**Finding the right strain along [100] under uniaxial stress for a chosen volume per atom in LaSc2S4I (P4/mmm)**

The goal is a volume per atom of 29.720 Å³ for LaSc2S4I (P4/mmm), give or take 0.010 Å³. The question is what strain along [100] under uniaxial stress gets there. We use PBEsol calculations in Quantum ESPRESSO to find out. Runs were possible at a fixed set of settings only. These were -3, -2, -1 and 0 %.

We start at −3 %. The result is 29.525 Å³. The current value is too low. Here the physics helps, since stretching a crystal usually gives it more volume. The next setting is therefore −2 %. It gives 29.591 Å³. A linear estimate from the last two results points to about 0.0 %. We run the closest setting, 0 %, and get 29.724 Å³. That meets the target of 29.720 Å³, so the search is over.